## Finding the biaxial strain in the (100) plane that gives Cs2SnICl5 (I4mm) a chosen mean nearest-neighbour distance

The biaxial strain in the (100) plane is varied until the mean nearest-neighbour distance of Cs2SnICl5 (I4mm), calculated with PBE in VASP, lies within 0.001 Å of 2.823 Å. The choice is limited to -1.5, 0, +1.5 and +3 %, since runs are possible only there.

A first run at +1.5 % yields 2.839 Å. So far the result is too high, and stretching a crystal usually moves its atoms apart. The search therefore continues with 0 %, giving 2.834 Å. Since the last step fell short, the search moves on to -1.5 %, which gives 2.823 Å. This is within the tolerance, so the search ends after three runs.